I looked for a crystal among 9 crystals of space group P4/mmm whose density is 3.99 g/cm³ to within 0.20 g/cm³, computing one at a time with r2SCAN in the unnamed code. The table gives the mean atomic mass, known beforehand for all candidates.

```
candidate	mean atomic mass (u)
LuBi2ClO4	87
RbAgBr2	88
Ca2TeSe	72
HgTe	164
KZnF3	32
NaBi	116
Lu2AsP	114
TaSn	150
Mg2SO	24
```

Going by past results for crystals of space group P4/mmm, those with a higher mean atomic mass mostly show a higher density, and the candidate is chosen accordingly. RbAgBr2 goes first and gives a density of 4.52 g/cm³. Too high. A lower mean atomic mass should help, so LuBi2ClO4 (87 u) comes next and yields 8.88 g/cm³. The result of LuBi2ClO4 moved away from the target, so the mean atomic mass is only part of the picture. Since the value is too high, the next candidate is Mg2SO, whose mean atomic mass is lower (24 u). Result: 2.90 g/cm³. Linear estimate: the target sits at a mean atomic mass near 35 u. Of the remaining candidates, KZnF3 (32 u) is closest, giving 4.04 g/cm³. It matches 3.99 g/cm³, which ends the search after four runs.